### Crystals that contain titanium: locating a crystal by its shear modulus

Which of these 11 crystals that contain titanium reaches a shear modulus of 40 GPa, to within 3 GPa? Candidates were calculated one by one, PET-OMat-S in UPET. Known formation energies from earlier calculations, per candidate:

\begin{tabular}{lr}
\hline
candidate & formation energy (eV/atom) \\
\hline
HfTiSi (P-62m) & -0.72 \\
Ti3Cr2MoN6 (P-6) & -0.87 \\
Ti3N (P6\_322) & -1.01 \\
TiCrN2 (P4/mmm) & -1.10 \\
Ti3IrSi4 (Pm) & -0.63 \\
ZrHf4Ti2IrSi8 (Pm) & -0.71 \\
TiNi4As2 (P4\_2/mnm) & -0.41 \\
Ti2V3Mo3 (Pmm2) & -0.05 \\
HfTi3AlN3 (P-3m1) & -1.45 \\
TiTaCo3Ru3 (P4mm) & -0.20 \\
HfTiCuAs3 (Pmm2) & -0.57 \\
\hline
\end{tabular}

Previous results for crystals that contain titanium say that a higher formation energy mostly means a lower shear modulus, at least within this group. The search relies on that.

I started with TiNi4As2. Result: 53 GPa. Too high. Moving to a higher formation energy, I ran TiTaCo3Ru3 (formation energy -0.20 eV/atom) and got 93 GPa. TiTaCo3Ru3 goes the wrong way relative to the trend. Formation energy alone does not decide the outcome. Since the value is too high, a higher formation energy is needed. Ti2V3Mo3, with -0.05 eV/atom, gives 39 GPa. That is close enough to 40 GPa to be within the tolerance, so this crystal is the one sought.